**AgAuPd6Sn4 (P-3m1): steering its lattice parameter a with the pressure**

At which pressure does the lattice parameter a of AgAuPd6Sn4 (P-3m1) reach 4.563 Å, to within 0.003 Å? Calculations with PBE in VASP 6.6.1 answer the question. The available runs cover 0, 1.5, 3 and 6 GPa and nothing in between.

A first run at 0 GPa returns 4.624 Å. The value so far is too high. Since pressure usually shortens the lattice parameters, the next setting to try is 1.5 GPa, which gives 4.608 Å. A linear estimate based on the last two runs lands at about 5.7 GPa, so the next run uses 6 GPa, the nearest available setting. It gives 4.563 Å. This lies close enough to the target to end the search.

Here are all the runs from this search, in the order they were carried out.

| pressure (GPa) | a (Å) |
|---|---|
| 0 | 4.624 |
| 1.5 | 4.608 |
| 6 | 4.563 |